The task is to identify which of 13 crystals that contain gallium has a minimum direct gap of 4.2 eV within 0.1 eV. Candidates are calculated one after another with HSE06, using VASP. The geometries were not relaxed in these calculations but had been optimized earlier with r2SCAN.

Known values of the mean atomic mass are collected for every candidate in the table below.

| candidate | structure | mean atomic mass (u) |
|---|---|---|
| GaInSb2 | Pmn2_1 | 107.0 |
| GaAlN2 | P3m1 | 31.2 |
| Zn2GaCuS4 | I-42m | 49.0 |
| AlGaIn4P6 | P3m1 | 61.8 |
| GaIn5N6 | P-6m2 | 60.7 |
| AlGa4InSb6 | Cm | 95.9 |
| Ga2BAs3 | P3m1 | 62.5 |
| AlGa5N6 | R3 | 38.3 |
| AlGa2In2P5 | R3m | 55.1 |
| Ga3AlAs4 | P-43m | 67.0 |
| AlGaIn2As4 | P-4m2 | 78.3 |
| AlGaIn2N4 | P3m1 | 47.8 |
| Ga2In5Sb7 | R3m | 111.8 |

Among crystals that contain gallium, earlier results indicate that the minimum direct gap is mostly smaller where the mean atomic mass is higher. This trend was used in selecting candidates. The first candidate is Zn2GaCuS4, for which a minimum direct gap of 2.7 eV is obtained. A crystal with a lower mean atomic mass is required because the result lies below the target. GaAlN2, with a mean atomic mass of 31.2 u, is calculated next and gives 4.2 eV. As this value lies within the tolerance of the target, the search among the crystals was concluded with this candidate.